Among 15 films that contain silicon, the search looks for an ionisation energy of 7.8 eV, within 0.1 eV. Each candidate receives its own calculation with LDA in VASP. Before these calculations, a relaxation with PBEsol fixed the crystal structures.

The table below lists the band gap for each candidate, taken from earlier calculations.

```
candidate	crystal structure	film	band gap (eV)
ZrSiO4(001)	I4_1/a	7.8 Å	4.139
Y2Si2O7(110)	C2/m	16.1 Å	4.157
Si2GeN4(010)	P2_1/m	7.4 Å	1.024
Si2GeC(010)	Cm	3.4 Å	0.829
HfSiC2(11-20)	R3m	9.8 Å	0.764
SiGeO4(001)	P-42_1m	5.6 Å	2.720
SiGe2Sn(11-20)	R3m	6.2 Å, H-capped	1.183
ZnSiCS(11-20)	R3m	9.9 Å	0.989
Si2Ge(100)	C2/m	5.8 Å, H-capped	1.404
Sr2Ca2SiGe(100)	Pmn2_1	9.8 Å	0.204
SnSiO4(010)	Cmmm	9.7 Å	1.313
Si3N4(0001)	P6_3/m	4.4 Å	1.242
HfSiO4(010)	Cmmm	13.0 Å	1.425
ZrSiC2(11-20)	R3m	8.2 Å	0.734
SiS2(110)	I-42d	11.7 Å	2.360
```

In earlier results for films that contain silicon, the ionisation energy is mostly higher when the band gap is larger. The candidates are chosen with this in mind.

Starting with SiGe2Sn(11-20), the search obtains 4.8 eV. Too low. A candidate with a larger band gap follows, namely ZrSiO4(001) at 4.139 eV, and yields 7.7 eV. This matches the target of 7.8 eV, and the search ends after two runs.